Here the search is over 10 crystals of space group P-4m2 that contain oxygen for a formation energy of −2.8323 eV/atom, allowing 0.0700 eV/atom. The calculations are done one at a time with r2SCAN in the unnamed plane-wave code.

Here is the volume per atom for each candidate, taken from earlier calculations:

```
candidate      volume per atom (Å³)
Ba3Ca3AlBiO2                  27.58
Hf4SiGeSn2O16                 12.13
ZrSiO4                        10.34
YNbO4                         11.46
Zr2HfTiO8                     10.89
Ba3Ca3InBiO2                  28.07
Ba3Ca3GaBiO2                  27.09
NbInO4                        11.23
TaBiO4                        12.38
ZnCdO2                        13.86
```

In crystals of space group P-4m2 that contain oxygen, the volume per atom and formation energy have tended to move together in earlier results: a larger volume per atom mostly means a higher formation energy. That guides the search. The first candidate, Ba3Ca3GaBiO2, gives −1.5387 eV/atom. This is too high. Going to a smaller volume per atom leads to TaBiO4, at 12.38 Å³, which gives −2.1273 eV/atom. The value is above the target. A crystal with a smaller volume per atom is needed, so I took ZrSiO4 (volume per atom of 10.34 Å³), and it gives −2.7746 eV/atom. With this result the crystal counts as a match for −2.8323 eV/atom, and no further candidates need to be checked.